The question is this. At which biaxial strain in the (0001) plane does the maximum zone-centre phonon frequency without LO shift of AlBN2 (P3m1) reach 1161 cm⁻¹, within 2 cm⁻¹? We answer it with calculations using PET-OMAD-S in UPET. Runs can only be made at -3, -2, -1 and 0 %.

At 0 %, the starting point, the value comes out as 1141 cm⁻¹.

The opening run, at one extreme of the settings, fell short of the target. Because of this, only settings on one side are left. We try -2 % next and obtain 1161 cm⁻¹. This meets the target of 1161 cm⁻¹ within the tolerance. The search took two runs.